The task was to set the shear strain between [100] and [010] so that GaAl3N4 (Pm) had a minimum direct gap of 4.86 eV, within 0.01 eV. Calculations with HSE06+D3(BJ)-ATM in the unnamed code answered it. The crystal structures had been relaxed with r2SCAN before these calculations. The available settings were 0, +1.2, +2.4 and +3.6 %. No others could be used.

The first run was at 0 %. It gave 4.93 eV. The first run had used the setting at one end of the range. Its result was too high. Only settings on one side were left. The next was +1.2 %. It gave 4.89 eV.

From the last two runs, a straight line gave about +2.1 %. We took +2.4 %, the closest available. It gave 4.86 eV. The result was close enough to the target of 4.86 eV. The search ended after three runs.

The table shows each run in turn, from the first to the last.

\begin{tabular}{lr}
\hline
strain (\%) & minimum direct gap (eV) \\
\hline
0 & 4.93 \\
1.2 & 4.89 \\
2.4 & 4.86 \\
\hline
\end{tabular}